### Finding the strain along [0001] under uniaxial stress that gives Si7GeSnC7 (P3m1) a chosen transverse strain

Our task is to find the strain along [0001] under uniaxial stress at which Si7GeSnC7 (P3m1) has a transverse strain of 0.08 %, within 0.02 %. Calculations with PBEsol, run in VASP 6.6.1, will answer it. The choice is restricted to -1, -0.5, +0.5 and +1 %, since these are the only settings at which a run can be made.

We begin at +0.5 % and obtain -0.07 %. So far the value is too low. Physics gives a clear hint here: a crystal that is stretched in one direction usually shrinks across it. Following that hint, we move to -1 % and obtain 0.22 %. Drawing a straight line through the last two results, we expect the target at roughly -0.28 %. We run at -0.5 %, the closest available setting, and obtain 0.08 %. The search is finished, since this value is close enough to 0.08 %. It took three runs.

The table below lists all runs described above, in the order in which they were carried out.

```
strain (%)	transverse strain (%)
0.5	-0.07
-1	0.22
-0.5	0.08
```